What pressure gives Al2CuIr (P4/mmm) a lattice parameter a of 2.9710 Å, within 0.0020 Å? LAK calculations in VASP 6.6.1 provide the answer. The choice is limited to 0, 2, 4 and 8 GPa, since runs are possible only there.

At 8 GPa, the first run gives 2.9439 Å.

The value so far is too low. Since pressure usually shortens the lattice parameters, the next setting is 2 GPa, which gives 2.9712 Å. At 2 GPa, with 2.9712 Å, the target of 2.9710 Å is met after two runs.